The task is to find, among 11 crystals that contain selenium, a crystal with an effective electron mass of 0.604 mₑ, within 0.020 mₑ. Candidates are calculated one after another with mBJ in VASP. Before the present calculations, all structures were relaxed with HSE06. Values of the minimum direct gap from earlier calculations are available for all candidates and are listed below.

| candidate | structure | minimum direct gap (eV) |
|---|---|---|
| GeSe2 | I-42d | 2.7 |
| GeSe2 | P4_12_12 | 2.2 |
| Cd6SeS5 | P-62m | 1.9 |
| Ag2HgSiTe3Se | Cm | 0.7 |
| CdSe | wurtzite | 2.0 |
| Na3AsSe4 | I-43m | 1.6 |
| Ca6SeS5 | P-62m | 3.6 |
| Be2Cd3Se4S | I-4m2 | 2.2 |
| Zn4CdSe3S2 | R3m | 2.7 |
| LiAl2AgSe4 | I-4 | 3.2 |
| MgAg2SnSe4 | I-42m | 1.0 |

For crystals that contain selenium, earlier results indicate that a larger minimum direct gap mostly goes with a larger effective electron mass, and the choice of candidates is guided by this.

For Be2Cd3Se4S, taken first, the result is 0.224 mₑ.

The result falls short of the target. The next candidate therefore has a larger minimum direct gap: Ca6SeS5 (3.6 eV), which gives 0.612 mₑ.

This crystal is therefore the one that was sought, and the search ends here.